We searched for the pressure that gave MnGeO3 (R-3) a minimum direct gap of 1.34 eV, within 0.01 eV. The calculations used PBEsol in VASP. Runs were possible only at 0, 5, 10, 15 and 20 GPa.

At 5 GPa, the first run gave 1.21 eV. This was too low. With one run only, the direction was unknown. A run at 10 GPa gave 1.28 eV.

We drew a straight line through the last two results. It hit the target near 14.3 GPa. We ran the closest setting, 15 GPa, and got 1.34 eV. That fell within the tolerance. No further run was needed.